**Finding the strain along [0001] under uniaxial stress that gives W3MoB8 (P3m1) a set uniaxial stress**

This section looks at the uniaxial stress of W3MoB8 (P3m1). We look for the strain along [0001] under uniaxial stress where it equals −4.681 GPa, within 1.000 GPa. All runs use PBE in VASP. Only the following settings are possible for the runs: -1.6, -0.8, +0.8 and +1.6 %.

The first result, at +1.6 %, is 9.089 GPa. It is known that more stretching needs more tensile stress. The current value is too high, so the next setting was −0.8 %. This run gave −5.090 GPa. This is within the tolerance of the target, so the search ends.